Which share of Mn replaced by Hf yields a lattice parameter c of 5.30 Å (within 0.04 Å) for Ta3Mn3Sb2 (Pmm2)? We answer with PBE calculations in the unnamed plane-wave code. Only 0, 33.3, 66.7 and 100 % are available as settings for the runs.

At 33.3 %, the first calculation yields 5.18 Å. Since the value is too low and the direction unknown, we add a run at 0 %. It returns 5.04 Å.

Through the last two results, a straight line hits the target near 62 %. At 66.7 %, the nearest setting we can use, we get 5.38 Å. Between the neighbouring settings 33.3 % and 66.7 % the result passes the target 5.30 Å, but neither run lands within the tolerance. Of the two, 66.7 % gives the closer value, 5.38 Å. Interpolating linearly, we place the target at roughly 53 %.